Our task is to find, among 9 crystals that contain silicon, a crystal whose effective electron mass equals 0.527 mₑ within 0.020 mₑ. Calculations with PBE+D3(BJ) in SIESTA are carried out for one candidate at a time. It should be mentioned that the crystal structures had been relaxed with PBE before these values were calculated.

Earlier calculations provide the minimum direct gap for every candidate. These values are collected below.

| candidate | structure | minimum direct gap (eV) |
|---|---|---|
| Si2GeN4 | Pm | 3.52 |
| SnSiO4 | I4_1md | 1.93 |
| Si3Ge3N8 | C2 | 2.89 |
| SiGe5N8 | R-3m | 2.07 |
| La3AgSiS7 | P6_3 | 2.06 |
| SiSnC2 | P3m1 | 2.16 |
| SnSiO4 | Pmmm | 1.25 |
| Si4SnC5 | Imm2 | 0.98 |
| SiGeO4 | C2 | 4.19 |

The choice is guided by a tendency seen in earlier results for crystals that contain silicon: a larger minimum direct gap mostly goes with a larger effective electron mass. Starting with SiSnC2, we obtain 0.360 mₑ. The value lies below the target, which points to a crystal with a larger minimum direct gap. For Si3Ge3N8, with 2.89 eV, the result is 0.375 mₑ. This is too low, so a crystal with a larger minimum direct gap is taken next: Si2GeN4, with a minimum direct gap of 3.52 eV. It gives 0.454 mₑ. The last two results suggest, on a straight line, a minimum direct gap of about 4.10 eV. We therefore calculate SiGeO4, whose minimum direct gap of 4.19 eV is the closest remaining, and obtain 0.803 mₑ. Consider what the calculations have established. By the guiding rule and the values already obtained, the sought crystal ought to have a minimum direct gap lying between 3.52 eV and 4.19 eV. Among the candidates not yet examined, none does. The search therefore finds no crystal, and the nearest result remains 0.454 mₑ for Si2GeN4.